The aim is to find the biaxial strain in the (11-20) plane at which the mean nearest-neighbour distance of AlN (wurtzite) reaches 1.9075 Å, to within 0.0008 Å. This is determined from calculations with PBE+D3 in SIESTA 5.4.2. Runs can be carried out at 0, +0.8, +1.6 and +2.4 %, and nowhere in between.

At 0 %, the first calculation gives 1.8968 Å. At this stage the result is too low. It is known that stretching a crystal usually moves its atoms apart, so the search moved to +0.8 %, which gave 1.9019 Å.

On a linear estimate from the two latest runs, the target lies near +1.68 %. The nearest setting is +1.6 %, giving 1.9071 Å. That is close enough to the target of 1.9075 Å, and the search stops after three runs.

For reference, the runs are summarised here in the sequence in which they were made.

| strain (%) | mean nearest-neighbour distance (Å) |
|---|---|
| 0 | 1.8968 |
| 0.8 | 1.9019 |
| 1.6 | 1.9071 |